At which biaxial strain in the (110) plane does the minimum direct gap of CdSe (zinc blende) reach 0.751 eV, within 0.010 eV? This is answered with SCAN calculations in GPAW 26.7.0. Calculations can be carried out only at the following settings: 0, +0.8, +1.6 and +2.4 %.

At 0 %, the first run gives 0.950 eV. With the first run at the end of the available range and its result too high, all remaining candidates lie on one side. +0.8 % is tried next and gives 0.886 eV. Next, a linear estimate through the last two runs gives about +2.49 %, so the run is made at +2.4 %, the nearest available. It gives 0.747 eV. This meets the target of 0.751 eV within the tolerance, and no further runs are needed after three runs.